At which number of layers does the ionisation energy of SnS2 (P6_3mc) reach 7.121 eV, to within 0.005 eV? Calculations with rSCAN in VASP answer this. Geometries come from an earlier relaxation with r2SCAN+D3(BJ). Calculations are limited to 1, 2, 3 and 4 layers.

The first run, at 4 layers, gives 7.062 eV. 3 layers comes next and gives 7.110 eV. The opening run, made at the end of the range, came out too low, which left only one direction to search. Right direction, too short a step. At 2 layers, further on, the value is 7.124 eV. This is close enough, and the search ends.